Search over biaxial strain in the (110) plane for a target effective electron mass of GaP (zinc blende)

Runs with revPBE in FLEUR were carried out on GaP (zinc blende) to find the biaxial strain in the (110) plane that gives an effective electron mass of 0.19 mₑ, within 0.01 mₑ. Prior to these calculations, all structures were relaxed with PBEsol. For this question, results can be obtained at -2, -1, 0 and +2 % only.

A first run was made at -1 %, giving 0.35 mₑ. A second run at -2 % was needed, because the value was too high and one run alone gives no direction. It yielded 0.38 mₑ. The next run was made on the other side, at +2 %, because the last step had gone the wrong way. It gave 0.20 mₑ. The value is accepted, since it falls within the tolerance of the target. The search ends after three runs.